Question: at which biaxial strain in the (110) plane does the density of ZnO2 (Pa-3) come to 5.63 g/cm³, within 0.01 g/cm³? I answer it with PBEsol+D3 calculations in SIESTA 5.4.2. Runs are possible at -0.5, 0, +0.5 and +1 % only.

Starting point 0 %. Result: 5.66 g/cm³.

The value so far is too high. Since stretching a crystal usually lowers its density, I moved to +0.5 %, which gave 5.63 g/cm³. This result is within the tolerance, so no further runs are needed.